**Band gap of Ba2HgB2O6 (R-3m) as a function of pressure**

At what pressure does the band gap of Ba2HgB2O6 (R-3m) come to 1.83 eV, within 0.02 eV? Calculations with PBE in VASP 6.6.1 answer this. The computed data cover only the settings 0, 4, 8 and 12 GPa.

A first calculation at 4 GPa yields 1.72 eV. As the value is too low and the trend unknown, a second run at 8 GPa yields 1.82 eV. The target is reached at 8 GPa, with 1.82 eV, after two runs.